Using VASP with r2SCAN, we search for the biaxial strain in the (110) plane that gives AlCu3 (Fm-3m) a strain normal to the plane of 0.51 %, accepting any result within 0.09 % of this value. Runs are available at -1.5, -0.75, +0.75 and +1.5 % and at no other setting.

We begin at +1.5 %, where the calculation yields -0.90 %.
As the current result is too low and a crystal that is stretched in a plane usually gets thinner across it, the search continues on the side this indicates, with +0.75 %. That run gives -0.46 %.
Fitting a straight line to the last two results suggests a setting of about -0.90 %. The run at -0.75 %, which is closest to this estimate, gives 0.48 %.
The result therefore agrees with the target of 0.51 % within the tolerance, and no further runs are needed.